For GaAlN2 (P3m1), the thickness of a film with (11-20) faces was sought at which the electron affinity equals 3.58 eV, within 0.02 eV. The answer was obtained from RPBE calculations in GPAW. Before these calculations, the structures were relaxed with PBEsol. Only 4.7, 6.3, 7.9 and 9.4 Å are available as settings for these runs.

At 6.3 Å, the first run gave 3.35 eV. Too low a value was obtained, and one run does not show which way to go. A second run at 9.4 Å gave 3.24 eV.

The direction was wrong, so the search turned to the other side, to 4.7 Å, which gave 3.59 eV. This lies within the tolerance, and the search was stopped after three runs.